The aim is to identify, among 10 crystals that contain cadmium, one with an effective hole mass of 0.88 mₑ within 0.06 mₑ. The candidates are calculated one after the other with LDA in SIESTA. The structures used here had previously been relaxed with PBE. Values of the band gap are available from earlier calculations for all candidates and are summarised in the following table.

```
candidate    structure  band gap (eV)
Zn3CdO4          P-4m2          0.329
Zn2CdSnO4         C2/m          0.929
MgZnCdHgSe4       Aem2          0.577
MgZnCd2Te4          Cm          0.868
Zn4CdS5          I-4m2          1.676
Rb2CdSnI6         P4/m          0.950
MgZn4CdO6           Cm          0.806
HfZnCdGeO6          R3          2.261
MnCd2SeS2         P3m1          0.319
Mg2Cd3HgTe6         Cm          0.696
```

In earlier results for crystals that contain cadmium, the effective hole mass mostly rises with the band gap, a larger band gap going with a larger effective hole mass. This trend guides the selection.

For the first candidate, Mg2Cd3HgTe6, the calculation gives 0.18 mₑ. To raise the result, a crystal with a larger band gap is required, and Rb2CdSnI6, with 0.950 eV, is selected. It gives 0.32 mₑ. A crystal with a larger band gap is needed because the last value is too low. The choice falls on Zn4CdS5 (band gap 1.676 eV), which gives 0.34 mₑ. The value is too low. The next candidate is therefore HfZnCdGeO6, whose band gap is larger, at 2.261 eV, and for which 2.24 mₑ is obtained. After four runs, the search was ended without a match. On the basis of the results obtained and the rule that guided the search, the wanted crystal would be expected to have a band gap between 1.676 eV and 2.261 eV, but none of the untried candidates falls in that interval. The closest result was obtained for Zn4CdS5, with 0.34 mₑ.